### Finding a crystal with a given band gap among crystals of space group Pm

Which of 13 crystals of space group Pm has a band gap of 0.666 eV, within 0.100 eV? We calculated the band gap one candidate at a time with PBEsol in ABINIT 10.8.3.

Earlier calculations provide the mean nearest-neighbour distance for the candidates, as summarised in the table.

```json
[
  {"candidate": "Al3GaSb2As2", "mean nearest-neighbour distance (Å)": 2.51},
  {"candidate": "MgZn3O4", "mean nearest-neighbour distance (Å)": 1.97},
  {"candidate": "Rb3NaLi4O4", "mean nearest-neighbour distance (Å)": 2.15},
  {"candidate": "Al3GaSbAs2P", "mean nearest-neighbour distance (Å)": 2.44},
  {"candidate": "Ga4SeS3", "mean nearest-neighbour distance (Å)": 2.34},
  {"candidate": "NaNbO3", "mean nearest-neighbour distance (Å)": 2.01},
  {"candidate": "Zn4SeS3", "mean nearest-neighbour distance (Å)": 2.33},
  {"candidate": "In4SeS3", "mean nearest-neighbour distance (Å)": 2.54},
  {"candidate": "Ga2Sb2AsP3", "mean nearest-neighbour distance (Å)": 2.41},
  {"candidate": "K2PNO6", "mean nearest-neighbour distance (Å)": 1.63},
  {"candidate": "Al4SeS3", "mean nearest-neighbour distance (Å)": 2.32},
  {"candidate": "Ga2In2SbAs2P", "mean nearest-neighbour distance (Å)": 2.48},
  {"candidate": "Ba2SeSO6", "mean nearest-neighbour distance (Å)": 1.85}
]
```

For crystals of space group Pm, earlier results show a smaller band gap mostly where the mean nearest-neighbour distance is larger, so this trend guides the search. We started with MgZn3O4, which gives 1.222 eV. Too high, so a larger mean nearest-neighbour distance was needed next. NaNbO3, with a mean nearest-neighbour distance of 2.01 Å, yields 1.964 eV. The result for NaNbO3 moved away from the target, against the rule of thumb, so the mean nearest-neighbour distance is clearly not all that counts. We continued the search nonetheless. Since the result is too high, we chose Zn4SeS3, whose mean nearest-neighbour distance is larger at 2.33 Å, and obtained 1.753 eV. The result exceeds the target, so the next choice was In4SeS3, with its larger mean nearest-neighbour distance of 2.54 Å. It gives 0.659 eV. This lies within the tolerance around the target of 0.666 eV, so this crystal is the one sought, found after four runs.